### Searching crystals of space group C2 for a wanted band gap

The goal is a band gap of 1.28 eV, within 0.10 eV. There are 10 crystals of space group C2 to choose from, and each is calculated with r2SCAN+SOC in the unnamed code only when needed.

For each candidate, the mean nearest-neighbour distance was obtained in earlier calculations. The values are collected here.

```
candidate      mean nearest-neighbour distance (Å)
ZnAu2SiSe2S2                                  2.29
Ga3In2As5                                     2.49
TiSiO4                                        1.69
MgZnSi2Sb2As2                                 2.48
ZnAg2SiSe2S2                                  2.30
ZnHg2Te3                                      2.68
ZnCu2SiSe2S2                                  2.25
Ga3In2Sb5                                     2.70
Li2ZnSiSe2S2                                  2.27
Cu3Au2Sn                                      2.65
```

The choice is guided by earlier results for crystals of space group C2, where a smaller band gap is mostly found together with a larger mean nearest-neighbour distance. We start with ZnAu2SiSe2S2. Its band gap comes out as 0.91 eV. Too low. A smaller mean nearest-neighbour distance is needed, so ZnCu2SiSe2S2 (2.25 Å) is next, giving 1.22 eV. This crystal matches the target of 1.28 eV within the tolerance, so it is the one we were looking for.